The task is to find, among 12 crystals of space group C2, one whose estimated Vickers hardness is 7.6 GPa, within 0.1 GPa. I calculate candidates one by one with PET-OMAD-S in UPET 0.3.1.

From earlier calculations, the candidates have the following values of volume per atom.

| candidate | volume per atom (Å³) |
|---|---|
| Al2GaIn2Sb4As | 29.7 |
| Al2Ga4As3P3 | 21.4 |
| Si8Ge3Sn | 21.6 |
| In7As2P5 | 26.2 |
| AlIn4As3P2 | 25.9 |
| AlIn3Sb2As2 | 29.8 |
| AlGa2In3Sb6 | 31.6 |
| Al2Ga4As3P2N | 19.4 |
| SiGe4Sn | 21.4 |
| Ge3Sn3N8 | 13.0 |
| Al2GaIn3Sb6 | 31.7 |
| Al2Ga2InSb4As | 28.6 |

I let earlier results for crystals of space group C2 guide the choice. In those, the estimated Vickers hardness is mostly lower where the volume per atom is larger.

For AlGa2In3Sb6, the first candidate, the estimated Vickers hardness comes out at 3.5 GPa. That is too low, so I take a crystal with a smaller volume per atom next: Ge3Sn3N8, whose volume per atom is 13.0 Å³. It gives 7.6 GPa. This lies within the tolerance, so the search ends with this crystal after two runs.